To find the biaxial strain in the (001) plane that brings the density of Si3N4 (Fd-3m) to 4.03 g/cm³ (within 0.01 g/cm³), I ran a series of r2SCAN calculations with the unnamed code. Only the following settings are available for the runs: -1.5, -0.75, 0, +0.75 and +1.5 %.

At -1.5 % the result is 4.11 g/cm³. At this point the result is too high. The physics helps here: stretching a crystal usually lowers its density. So 0 % is the sensible next step, and it returns 4.03 g/cm³. The result is within the tolerance around the target, which ends the search after two runs.